The aim of this search is to find which of 12 crystals of space group P4/mmm has a maximum atomic spin moment of 4.1 μB, within 0.2 μB. The maximum atomic spin moment is calculated with PBE+U in VASP 6.6.1 for one candidate at a time.

The volume per atom of each candidate, known from earlier calculations, is listed in the table below.

| candidate | volume per atom (Å³) |
|---|---|
| Gd4PdPt15 | 17.4 |
| Li5NiOF5 | 8.6 |
| K2CaV4O12 | 17.8 |
| Sr2YNi3O8 | 12.1 |
| RbEu2Nb3O10 | 15.4 |
| Eu2Al2Ga6Os | 20.2 |
| Ba2YMn3O8 | 13.3 |
| Eu2Ga8Fe | 19.9 |
| Eu4Ga16Co3 | 18.7 |
| SrCo7O9 | 10.6 |
| K3CaNi2F9 | 15.0 |
| KNb3Mn2O10 | 14.7 |

Earlier results for crystals of space group P4/mmm indicate that a larger volume per atom mostly goes together with a larger maximum atomic spin moment. The choice of candidates was based on this.

The first candidate is Sr2YNi3O8, and its maximum atomic spin moment comes out as 1.6 μB. With the result too low, RbEu2Nb3O10 is chosen next for its larger volume per atom of 15.4 Å³. It gives 6.7 μB. A linear estimate from the two most recent results places the target near a volume per atom of 13.7 Å³. Among the crystals left, Ba2YMn3O8, with 13.3 Å³, is closest and yields 4.1 μB. The result agrees with the target of 4.1 μB within the tolerance, and the search among the crystals ends here.